**Screening of films with (0001) faces that contain silicon for a chosen work function**

Among 14 films with (0001) faces that contain silicon, one with a work function of 4.222 eV is sought. The tolerance is 0.040 eV. Calculations use PBEsol in VASP 6.6.1 and cover one candidate per run. Input data: the mean nearest-neighbour distance of each candidate, from earlier calculations.

```
candidate       crystal structure                     film  mean nearest-neighbour distance (Å)
TaNbSi4(0001)                   –   9 Å, Ta at the surface                                 2.58
NbVSi4(0001)                    –   8 Å, Nb at the surface                                 2.50
Pt2Si3(0001)             P6_3/mmc                   18.0 Å                                 2.44
NiSi2(0001)             CdI2 type                   10.6 Å                                 2.37
AlMoSi(0001)               P3_212                   11.0 Å                                 2.55
VSi2(0001)                 P6_222                   10.5 Å                                 2.47
PtRh2Si2(0001)                  –  10 Å, Pt at the surface                                 2.38
Rh3Si2(0001)                P-3m1                   15.1 Å                                 2.39
In2Ni2Si(0001)                  –  11 Å, Si at the surface                                 2.48
NbSi2(0001)                P6_222                   10.9 Å                                 2.57
VWSi4(0001)                     –    8 Å, W at the surface                                 2.47
CoRh2Si2(0001)                  –  10 Å, Co at the surface                                 2.35
TaSiGe(0001)               P3_212                    8.9 Å                                 2.59
TaVSi4(0001)                    –   8 Å, Ta at the surface                                 2.50
```

For films with (0001) faces that contain silicon, earlier results link the mean nearest-neighbour distance to the work function. A larger mean nearest-neighbour distance mostly means a smaller work function. Candidates are chosen accordingly.

The search starts with PtRh2Si2(0001). The calculated work function is 4.894 eV.

Since the value is too high, NbVSi4(0001) follows. Its mean nearest-neighbour distance of 2.50 Å is larger. The calculation gives 3.735 eV.

The target should lie near a mean nearest-neighbour distance of 2.45 Å, by a straight line through the last two results. Pt2Si3(0001) has 2.44 Å, the nearest value left. The calculation gives 4.331 eV.

The value lies above the target. So the next candidate should have a larger mean nearest-neighbour distance. VSi2(0001) is chosen, at 2.47 Å. Its result is 4.208 eV.

This crystal matches the target of 4.222 eV. The search is complete after four runs.